Using PET-OMAD-S+D3(BJ) in UPET, we calculate the density of 13 crystals that contain oxygen one at a time until one reaches 2.467 g/cm³, within 0.200 g/cm³. The following list gives the known mean atomic mass for all candidates.

```
candidate,structure,mean atomic mass (u)
Mg6ZnO7,R-3m,23.09
GeSn3O8,Immm,46.40
ZrO2,P4_2/nmc,41.07
SrTiO3,cubic perovskite,36.70
AlIO,Pmmn,56.63
ZrO2,Pbca,41.07
La2Ti2O7,Fd-3m,44.14
Si2GeO6,C222,24.98
HfSn3O8,Cmmm,55.22
GaHO2,Pnma,25.68
Ba2CdWO6,Fm-3m,66.69
MgAl2O4,spinel,20.32
Li8SiO6,P6_3cm,11.97
```

Within crystals that contain oxygen, those with a higher mean atomic mass have in earlier results mostly shown a higher density, so the mean atomic mass serves as a guide when choosing among the candidates.

The search starts with ZrO2 (Pbca), for which the result is 5.259 g/cm³. That is too high, so the next candidate should have a lower mean atomic mass: Li8SiO6, with 11.97 u, which gives 2.336 g/cm³. We have therefore found the crystal in question and can stop here.